I looked for the biaxial strain in the (0001) plane at which Sc2AlInO6 (R3) has a density of 4.738 g/cm³, allowing 0.010 g/cm³ either way, and used SevenNet-0 in SevenNet for every run. The settings are limited to -2, -1, 0, +1 and +2 %, so any run has to use one of them.

At +2 %, the first run gave 4.692 g/cm³. At this point the result was too low. It is known that stretching a crystal usually lowers its density, and that told me which side to search on. The next setting was 0 %, with a result of 4.793 g/cm³.

Drawing a straight line through the last two results, I expected the target near +1.1 %. The closest setting I could use was +1 %, which gave 4.743 g/cm³. Since this lies within the tolerance, no further runs were needed. The search took three runs in total.